### Finding a set density of states near the Fermi level among films that contain strontium

Task: among 14 films that contain strontium, find one with a density of states near the Fermi level of 0.566 states/eV per atom, within 0.040 states/eV per atom. Method: PBEsol. Program: VASP. One candidate per run. Table: mean nearest-neighbour distance for each candidate, from earlier calculations.

```
candidate            crystal structure                     film  mean nearest-neighbour distance (Å)
Sr5Al3Ga5Sn2(11-20)                  –  11 Å, Sn at the surface                               2.8101
SrIn2(10-11)                  P6_3/mmc                    7.6 Å                               3.0927
SrPbP(001)                           –   9 Å, Pb at the surface                               2.6855
Sr5Mg(10-10)                       R32                    4.0 Å                               3.8245
SrLaPd4As4(010)                   C2/m                    8.6 Å                               2.6011
Sr5Al12In8(100)                      –  11 Å, In at the surface                               2.8203
SrMgCuSb2(11-20)                  P3m1                    4.4 Å                               2.7053
Ba3SrLa(100)                         –  11 Å, La at the surface                               3.9318
Sr2AgPtAs2(11-20)                P-6m2                    4.3 Å                               2.6398
SrMn2P2(11-20)                   P-3m1                    3.8 Å                               2.3703
SrHfSb2(11-20)                    R-3m                    6.3 Å                               2.9427
SrCu2Sb2(100)                   P4/nmm                    4.5 Å                               2.6560
Sr2CdSnP2(100)                       –   9 Å, Cd at the surface                               2.5929
SrAlSi(11-20)                    P-6m2                    8.5 Å                               2.7179
```

Earlier results for films that contain strontium show a trend. Those with a larger mean nearest-neighbour distance mostly have a higher density of states near the Fermi level. This guides the choice of candidates. SrHfSb2(11-20) is calculated first. The density of states near the Fermi level is 0.942 states/eV per atom. Above the target. Next candidate: Sr2CdSnP2(100), with a smaller mean nearest-neighbour distance of 2.5929 Å. Result: 0.441 states/eV per atom. A linear estimate places the target near a mean nearest-neighbour distance of 2.6802 Å. The next candidate is SrPbP(001) (2.6855 Å), the closest of those remaining, with a result of 0.568 states/eV per atom. It meets the target of 0.566 states/eV per atom within the tolerance. The search stops after three runs.